The question is at which biaxial strain in the (100) plane the density of states near the Fermi level of CrWB2 (Amm2) reaches 0.54 states/eV per atom, within 0.01 states/eV per atom. We answer it with PBEsol calculations in SIESTA. Any run has to use one of -1.2, 0, +1.2 and +2.4 %. Settings in between are not available.

At +2.4 % the result is 0.66 states/eV per atom. The first run used an end of the available range and gave a value above the target. Only settings on one side remain, so 0 % is run next. It gives 0.57 states/eV per atom. From the last two runs, a straight line gives about -0.8 %. Closest available is -1.2 %, which gives 0.54 states/eV per atom. That is within the tolerance, so the search stops here.